Among 12 crystals that contain silicon, we look for one with an elastic constant C11 of 170 GPa, within 10 GPa. The elastic constant C11 is calculated with SevenNet-0 in SevenNet for one candidate after another.

Earlier calculations give the following values of volume per atom for the candidates.

```
candidate,volume per atom (Å³)
Zr3Ni2RuSi3 (P3m1),17.4
MgZnSi2O6 (R3),9.2
MoSiC2 (P-4m2),11.6
ZnSiN2 (R3m),10.8
CdSiAs2 (I-42d),25.0
Pd2Si (antifluorite),15.8
Co2ReSi (Heusler),11.7
NbSiC2 (P6_3mc),12.3
TiCo2RuSi4 (R-3m),12.5
Ni2IrSi6 (P-3m1),14.1
YTaSi2O8 (I-4m2),11.3
SiGe3 (P-4m2),22.7
```

We let earlier results for crystals that contain silicon guide the choice. In those, a larger volume per atom mostly came with a lower elastic constant C11.

1. First we calculate ZnSiN2 and find 294 GPa.
2. Too high, then, and so the next candidate should have a larger volume per atom. We take Zr3Ni2RuSi3 (17.4 Å³) and find 160 GPa.

This crystal meets the requirement, which completes the search.